### A crystal with the wanted minimum direct gap among crystals of space group I-4m2

We search 10 crystals of space group I-4m2 for one with a minimum direct gap of 2.15 eV, give or take 0.20 eV, running G0W0@PBE in VASP for one candidate at a time. Before these calculations, another method, PBEsol, relaxes the crystal structures.

We already have the mean atomic mass of each candidate, listed here:

| candidate | mean atomic mass (u) |
|---|---|
| RbMg2AsSe | 57.59 |
| ZrHf2SiO8 | 50.36 |
| Hf2TiSiO8 | 46.74 |
| MgScSe2I | 70.82 |
| Ga2InN3 | 49.38 |
| MgScS2I | 52.06 |
| SnSiO4 | 35.13 |
| HfSiO4 | 45.10 |
| ScTaO4 | 48.32 |
| Y2TeSe2 | 92.67 |

The choice follows a trend from earlier results: in crystals of space group I-4m2, the mean atomic mass and minimum direct gap mostly move in opposite directions, so a higher mean atomic mass points to a smaller minimum direct gap.

First candidate: ZrHf2SiO8. Its minimum direct gap comes out at 5.96 eV. Above target, so a higher mean atomic mass is next: MgScSe2I (70.82 u) gives 3.23 eV. That is too high, so we move to a crystal with a higher mean atomic mass: Y2TeSe2, at 92.67 u. It gives 1.60 eV. End of search: three runs give no match. Going by the rule and the results, the wanted crystal needs a mean atomic mass from 70.82 u to 92.67 u. The remaining candidates all lie outside that window, and Y2TeSe2 comes closest with 1.60 eV.